Calculations with PBE in the unnamed plane-wave code are used to find the uniaxial strain along z that brings the energy above the undeformed crystal of Cs2AgBiBr6 (Fm-3m) to 3.8 meV/atom within 0.2 meV/atom. Calculations are available only at the following settings: -3, -2.25, -1.5 and -0.75 %.

An initial run is made at -2.25 % and gives 2.1 meV/atom.

At this stage the result is too low. It is known that the energy rises as the crystal is deformed further. The search therefore moves to -3 %, where the value is 3.9 meV/atom.

This meets the tolerance, and the search is complete after two runs.